# Picking one of the crystals that contain indium by its minimum direct gap

Here we search 16 crystals that contain indium for a minimum direct gap of 0.695 eV. The tolerance is 0.100 eV. We calculate one candidate after the other with HSEsol in VASP 6.6.1. Before these calculations, the structures had been relaxed with PBE. Each candidate comes with a known mean atomic mass, listed here:

| candidate | structure | mean atomic mass (u) |
|---|---|---|
| ZnIn6SnN8 | P3m1 | 61.57 |
| AlIn3P4 | P-43m | 61.92 |
| InPb2BiO6 | Fm-3m | 83.42 |
| AlIn5N6 | R3 | 57.09 |
| YSc6InN8 | C2/m | 36.59 |
| ZnIn6SiN8 | P3m1 | 55.90 |
| V3In3N8 | P-6 | 43.52 |
| Sc3InN4 | Cmmm | 38.21 |
| AlIn2As3 | P3m1 | 80.23 |
| ScInO3 | P6_3/mmc | 41.55 |
| ZnIn6GeN8 | P3m1 | 58.69 |
| GaIn5As6 | Cm | 91.11 |
| YIn2N3 | Immm | 60.09 |
| GaIn2As2P | P3m1 | 80.03 |
| AlIn3O6 | R3 | 46.74 |
| AlIn2AsP2 | P3m1 | 65.58 |

Earlier results give us a rule of thumb for crystals that contain indium. When the mean atomic mass is higher, the minimum direct gap is mostly smaller. This guides which candidate we try.

We begin with AlIn5N6 and get 1.130 eV. This is too high, so we go to a crystal with a higher mean atomic mass. That is AlIn2AsP2, with 65.58 u. Its result is 1.189 eV. This is further from the target than before, even though AlIn2AsP2 was chosen by the rule of thumb. Clearly the mean atomic mass is not the only thing that matters. We keep going. We are above the target. So we look for a higher mean atomic mass. AlIn2As3, at 80.23 u, gives 0.706 eV. This is the crystal we were looking for.